The question is which of 11 crystals of four elements comes within 0.06 mₑ of an effective electron mass of 1.17 mₑ. Calculations with r2SCAN in Quantum ESPRESSO check one candidate at a time. The crystal structures come from an earlier relaxation with PBE.

Earlier calculations give the band gap of each candidate:

```
candidate	structure	band gap (eV)
MgZn2CdO4	P3m1	0.796
LiAgI2O6	P3	2.411
KNa7B4O10	P1	4.205
BaSrZr2O6	P4/mmm	3.798
BaCaZr2O6	P4/mmm	3.813
Ba2LiReO6	Fm-3m	2.204
LaYBr3Cl3	P-6	4.047
Zn2CdHgS4	P3m1	0.940
LaScB2O6	R-3	5.285
CaMgZnN2	P2/c	1.638
ZrHfSi2O8	Cmm2	3.338
```

For crystals of four elements, earlier results link a larger band gap to a larger effective electron mass in most cases. The search uses this to pick candidates. For LaScB2O6, the first candidate, the calculation gives 1.74 mₑ. The value is too high. Next comes LaYBr3Cl3, with a smaller band gap of 4.047 eV, and it gives 1.15 mₑ. That is within the tolerance, so this crystal is the one sought. The search stops here.